Crystals that contain yttrium: screening by elastic constant C12

This entry searches 13 crystals that contain yttrium for an elastic constant C12 of 146.07 GPa within 4.00 GPa. Each candidate is calculated in turn with PBEsol in the unnamed plane-wave code.

The following values of mean nearest-neighbour distance come from earlier calculations on the candidates.

| candidate | mean nearest-neighbour distance (Å) |
|---|---|
| Y3Sc2InSb6 (P3m1) | 2.9727 |
| Y2ZnNiO6 (R-3) | 1.9525 |
| YSc2AlN4 (I4/mmm) | 2.1401 |
| Y4ScAs5 (I4/m) | 2.8018 |
| Y3AlN4 (P3m1) | 2.1145 |
| Y2ScInN4 (R3m) | 2.3331 |
| YSc2InN4 (I-4m2) | 2.2371 |
| Y3ScGa4In4N12 (P3m1) | 2.2266 |
| Y2O3 (P-4m2) | 2.2502 |
| YC2 (P6/mmm) | 1.9864 |
| YScInN3 (I4mm) | 2.2525 |
| Y2GaInO6 (P-6m2) | 2.0577 |
| YSc2In2N5 (R3m) | 2.2869 |

In earlier results for crystals that contain yttrium, those whose mean nearest-neighbour distance is larger mostly have a lower elastic constant C12. The selection follows this rule, restricted to crystals that contain yttrium.

Starting with Y2ZnNiO6, the calculated elastic constant C12 is 150.67 GPa.

The next candidate, YC2, has a larger mean nearest-neighbour distance of 1.9864 Å and gives 145.67 GPa.

The search stops here, since this crystal meets the target. Total: two runs.